Which of 9 crystals that contain magnesium has a minimum direct gap of 2.17 eV, within 0.10 eV? The minimum direct gap is calculated with PBE+D3(BJ) in SIESTA, one candidate at a time. The structures used were those relaxed previously with PBEsol, a separate method.

For all candidates the mean atomic mass is known in advance, as listed here.

```
candidate	structure	mean atomic mass (u)
MgCdSe2	I-42d	73.66
Ca2Mg2OF6	Pmmn	23.52
MgCd4Se5	I-4m2	86.88
MgZn3S4	Pmn2_1	43.59
Mg3B2O6	Pnnm	17.32
MgZn3O4	Amm2	35.56
Mg2Zn2OF6	Pmmn	28.12
MgCdS2	P3m1	50.21
Mg2SiS4	spinel	29.28
```

The choice is guided by earlier results for crystals that contain magnesium: in these, a higher mean atomic mass mostly accompanies a smaller minimum direct gap. Starting with Mg3B2O6, the result is 5.74 eV. The result exceeds the target, so the search turns to a higher mean atomic mass. With MgCdSe2, whose mean atomic mass is 73.66 u, the value is 1.76 eV. As the value is below the target, MgCdS2 is tried next, having a lower mean atomic mass (50.21 u). It yields 2.18 eV. With the target at 2.17 eV, this result is close enough, and the search concludes with this crystal.